Finding a chosen minimum direct gap in one of the crystals that contain germanium

Goal: find among 10 crystals that contain germanium one with a minimum direct gap of 5.1 eV within 0.2 eV. Candidates are calculated one after another using r2SCAN+D3(BJ) in the unnamed plane-wave code. Known formation energies from earlier calculations, listed by candidate:

```
candidate         formation energy (eV/atom)
Lu2GeTe (I-42d)                        -0.69
In2GeTe (I-42d)                        -0.23
Ge2As2O (Cmc2_1)                       -0.40
Si3GeO8 (C2/m)                         -2.66
Zn2GeSnN4 (Pc)                         -0.25
Ge2N2O (Cmc2_1)                        -0.69
Ge3As2P (C2/m)                         -0.04
SiGeO4 (I4_1/a)                        -2.23
Zn2SiGeP4 (I-4)                        -0.34
GeO2 (P3_121)                          -1.78
```

Among crystals that contain germanium, a higher formation energy mostly goes with a smaller minimum direct gap. This is known from earlier results. The search uses it to pick candidates.

Lu2GeTe is calculated first. It gives 0.6 eV. That is too low. Next comes a crystal with a lower formation energy: SiGeO4, at -2.23 eV/atom. It gives 4.5 eV. By a straight line through the last two points, the target lies at a formation energy of about -2.47 eV/atom. The next pick is Si3GeO8 (-2.66 eV/atom), which gives 5.0 eV. The target was 5.1 eV. This crystal meets it. No further candidates are needed.